Calculations in CP2K 2026.2 with PBE give the minimum direct gap of one candidate at a time. The search covers 14 crystals of space group I-4m2. The target is 1.02 eV, within 0.10 eV. The formation energy of every candidate is known from earlier calculations. Here they are.

```
candidate,formation energy (eV/atom)
MgZn2S3,-1.0250
Zn5TeS4,-0.7345
Si4Ge5Sn,0.0640
LaTaSiGeO8,-2.4759
Mg3Se2S,-1.2397
YTaSi2O8,-2.9393
TiSi2SnO8,-2.3219
La3Ge2N3O4,-1.6893
YNbO4,-3.0539
YNbSiGeO8,-2.5444
TaSi2AsO8,-2.2257
Al2GaSb2As,-0.2432
Cd3Te2S,-0.4978
Cd3Se2S,-0.6705
```

For crystals of space group I-4m2, earlier results help. When the formation energy is higher, the minimum direct gap is mostly smaller. The choice follows this trend.

1. The first candidate is TiSi2SnO8. Its minimum direct gap comes out at 2.48 eV.
2. Too high. We move to a higher formation energy and pick MgZn2S3 (−1.0250 eV/atom). The result is 2.25 eV.
3. The value is above the target. Next is Si4Ge5Sn, with a higher formation energy of 0.0640 eV/atom. It gives 0.36 eV.
4. Next comes a linear estimate: a formation energy of about −0.3163 eV/atom. That points to Al2GaSb2As, whose formation energy is −0.2432 eV/atom. It gives 0.32 eV.
5. This goes against the rule of thumb. Al2GaSb2As moved the result away from the target. Other factors matter besides formation energy. The search continues. Since that falls short, we go for a lower formation energy. Zn5TeS4, with a formation energy of −0.7345 eV/atom, gives 1.04 eV.

That is close enough to 1.02 eV. The search ends after five runs.